The question: at which share of Te replaced by Se does the lattice parameter c of Cd4HgTe5 (Imm2) reach 6.1312 Å, within 0.0200 Å? Calculations with r2SCAN in VASP answer it. Runs are available only at 0, 40, 60, 80 and 100 %.

The first run, at 40 %, gives 6.3764 Å. Too high so far. We cannot yet tell which way to move. The second run, at 0 %, yields 6.5569 Å. By a linear estimate, the target lies at about 94 %. The nearest setting available is 100 %, which yields 6.1436 Å. This meets the target within the tolerance. The search took three runs.